We search 13 crystals that contain zirconium for one with a band gap of 2.413 eV to within 0.200 eV, computing each candidate in turn with RPBE in SIESTA 5.4.2. Below, each candidate is given with its mean nearest-neighbour distance from prior calculations.

```
candidate          structure  mean nearest-neighbour distance (Å)
SrZrO3                I4/mcm                                2.226
Ba2SrZr3O9             P-3m1                                2.296
ZrW2Mo                  P2/m                                2.782
ZrHfSi2                 Pmmm                                2.735
PbZrO3      cubic perovskite                                2.281
Cs2BaZrS4              P-3m1                                3.025
ZrHfO4                P4/nbm                                2.096
ZrO2                P4_2/nmc                                2.087
ZrHfO4                 P-4m2                                2.079
Zr2Au                 I4/mmm                                3.021
ZrHfO4                    Pc                                2.099
ZrNb3Si4                  Pm                                2.548
ZrHfO4                  P2_1                                2.098
```

Guided by earlier results for crystals that contain zirconium, in which the band gap is mostly smaller where the mean nearest-neighbour distance is larger, the search proceeds accordingly. The search begins with Cs2BaZrS4. Its calculated band gap is 0.000 eV. The value is too low. Next comes ZrNb3Si4, with a smaller mean nearest-neighbour distance of 2.548 Å, giving 0.000 eV. To raise the result, the search moves to a smaller mean nearest-neighbour distance with ZrHfO4 (P-4m2) (2.079 Å), which gives 4.189 eV. Linear estimation gives a mean nearest-neighbour distance of about 2.278 Å for the target. Among the candidates left, PbZrO3 lies nearest at 2.281 Å, and its result is 2.318 eV. After four runs, this crystal is identified as the one sought.